Finding the biaxial strain in the (001) plane that gives GeH4 (P2_12_12_1) a chosen band gap

The question is which biaxial strain in the (001) plane gives GeH4 (P2_12_12_1) a band gap of 5.580 eV, with a tolerance of 0.005 eV. Runs with rev-vdW-DF2 in Quantum ESPRESSO settle it. Our calculations admit no settings other than 0, +0.5, +1 and +1.5 %.

The search opens with a run at 0 %. It yields 5.675 eV. With the first run at the outermost setting and its value too high, all remaining settings lie on a single side. The calculation therefore continues with +0.5 %, which yields 5.643 eV.

Drawing a straight line through the last two results, we expect the target at about +1.48 %. The nearest setting we can use is +1.5 %, which yields 5.581 eV. This lies within the tolerance, and the search ends after three runs.